The task is to find, among 9 films that contain selenium, one with an electron affinity of 3.47 eV within 0.03 eV. Each candidate is calculated in turn with PBE in SIESTA. All structures come from an earlier relaxation with r2SCAN, a different method. The band gap of each candidate is known from earlier calculations:

| candidate | crystal structure | film | band gap (eV) |
|---|---|---|---|
| BaSe2(010) | C2/c | 9.6 Å | 0.9 |
| InCuSeS(010) | Cc | 11.9 Å | 0.7 |
| RbBSe3(001) | P2_1/c | 8.9 Å | 1.7 |
| Zn5Te4Se(11-20) | R3m | 6.4 Å | 1.9 |
| Zn5TeSe2S2(100) | Imm2 | 6.0 Å | 1.8 |
| ZnCdSeS(11-20) | R3m | 10.0 Å | 1.7 |
| Zn2SeS(11-20) | P3m1 | 9.7 Å | 2.6 |
| SnPbSe2(11-20) | R-3m | 13.0 Å | 0.8 |
| Cd2HgSeS2(010) | Cm | 6.2 Å | 1.6 |

Guide for the choice: in earlier results for films that contain selenium, the electron affinity is mostly smaller where the band gap is larger.

1. The search begins with Zn2SeS(11-20), which gives 3.21 eV.
2. To bring the value up, Zn5Te4Se(11-20) is taken next, since its band gap is smaller (1.9 eV). The result is 3.47 eV.

The search therefore ends here, after two runs, with the crystal that reaches 3.47 eV.